# Pressure as a control parameter for the volume per atom of TaNbO5 (P2_1/m)

Calculations at the PET-OMAD-S level with UPET 0.3.1 were used to find the pressure for which the volume per atom of TaNbO5 (P2_1/m) equals 13.73 Å³ to within 0.06 Å³. Runs can be performed only at the settings 0, 4, 8 and 16 GPa, and no intermediate values are accessible.

The first calculation, performed at 0 GPa, yielded 13.83 Å³.
The value obtained so far was too high. Since pressure lowers the volume per atom, the search moved to 4 GPa, which gave 13.55 Å³.
No setting was found that meets the tolerance. The results for 0 GPa and 4 GPa, two neighbouring settings, lie on either side of 13.73 Å³. With 13.83 Å³, 0 GPa comes closest. Interpolating linearly between the two results gives an estimate of about 1.4 GPa.